Which pressure yields a minimum direct gap of 0.72 eV (within 0.01 eV) for Si3Ge (P2_1/m)? We answer with HSE03 calculations in VASP. The structures come from a prior relaxation with PBE. Runs are possible at 0, 1.5, 3 and 4.5 GPa, and at no other setting.

The first run, at 1.5 GPa, gives 0.69 eV.

That is too low, and one run does not show which way to go, so we try 0 GPa. It gives 0.72 eV. This matches the target 0.72 eV within the tolerance, so no further run is needed. The search uses two runs.